## Identification of a crystal with a specified maximum zone-centre phonon frequency without LO shift among crystals that contain zinc

MACE-MPA-0 calculations in MACE are used to identify, among 11 crystals that contain zinc, a crystal whose maximum zone-centre phonon frequency without LO shift equals 285.9 cm⁻¹ within 20.0 cm⁻¹. One candidate is calculated at a time.

Below, the candidates are given with the volume per atom known from earlier calculations.

| candidate | structure | volume per atom (Å³) |
|---|---|---|
| Zn2Al2GaInO8 | Pm | 11.058 |
| TiZn2SnO6 | C2/m | 12.653 |
| Zn2Ge | antifluorite | 18.317 |
| Zn4BeSe5 | I-4 | 22.373 |
| MgZn2Cd2Te5 | R3m | 33.526 |
| Mg6Zn2BN | P4/mmm | 16.739 |
| ZnGeBi2O6 | R3 | 12.838 |
| Na2ZnO2 | Ibam | 13.882 |
| Zn2Hg2SeS3 | P3m1 | 24.447 |
| Zn6CdTe5Se2 | R3m | 28.970 |
| Mn3Zn2Al | P4/mmm | 13.456 |

Earlier results for crystals that contain zinc show that a larger volume per atom mostly goes with a lower maximum zone-centre phonon frequency without LO shift, and this trend is used to guide the choice of candidates.

1. A value of 157.1 cm⁻¹ is obtained for Zn2Ge, the first candidate.
2. The value falls short of the target, so a candidate with a smaller volume per atom is chosen. For Mn3Zn2Al (13.456 Å³), 298.9 cm⁻¹ is obtained.

This crystal is therefore the one sought, and the search was ended after two runs.